**Search among crystals of space group Amm2 for a target mean nearest-neighbour distance**

I looked for a crystal among 9 crystals of space group Amm2 with a mean nearest-neighbour distance of 2.137 Å, within 0.030 Å, calculating the mean nearest-neighbour distance for one candidate at a time with LDA in VASP. For all candidates, the mean atomic mass is known beforehand. The values are listed below.

| candidate | mean atomic mass (u) |
|---|---|
| La2I3Cl3 | 95.6 |
| Ag2AuPd3 | 122.0 |
| Sr2LuNbO6 | 53.9 |
| Ga3InAs2N2 | 62.7 |
| Ba2Sr2RuMoO8 | 55.4 |
| ZrTiSi4 | 41.9 |
| ZrHfCo4Si2Ge2 | 70.7 |
| Mg3Zn5O8 | 33.0 |
| TiCoSi4 | 36.5 |

Among crystals of space group Amm2, a higher mean atomic mass has mostly gone with a larger mean nearest-neighbour distance in earlier results, and I chose candidates accordingly.

The first candidate is Sr2LuNbO6, whose mean nearest-neighbour distance comes out as 2.068 Å. Since the result falls short of the target, the next candidate has a higher mean atomic mass. I took Ga3InAs2N2 (62.7 u) and obtained 2.132 Å. With this result, the crystal meets the target value 2.137 Å, and no further candidates were needed.